The aim is to find the strain along [001] under uniaxial stress that brings the mean nearest-neighbour distance of Pb4Se3S (P4/mmm) to 2.926 Å, within 0.006 Å. Each run is a PET-OMat-S calculation in UPET. For reference, the available settings are -4.5, -3, -1.5 and 0 %, and no others.

Starting at -1.5 %, the calculation gives 3.017 Å. The value so far is too high. Since stretching a crystal usually moves its atoms apart, the next run moves to -4.5 %, which gives 2.927 Å. This lies within the tolerance, so the search ends after two runs.